At which strain along [0001] under uniaxial stress does the uniaxial stress of CdHgTeSe (R3m) come to 0.291 GPa, within 0.050 GPa? This question is addressed by PET-OMAD-S calculations performed with UPET. The settings considered here are limited to -1, -0.5, +0.5 and +1 %.

An initial run at -0.5 % yields -0.260 GPa.

The present value is too low. Because more stretching needs more tensile stress, the appropriate next setting is +0.5 %, and this yields 0.278 GPa.

The target is reproduced within the tolerance, and the search terminates at this point.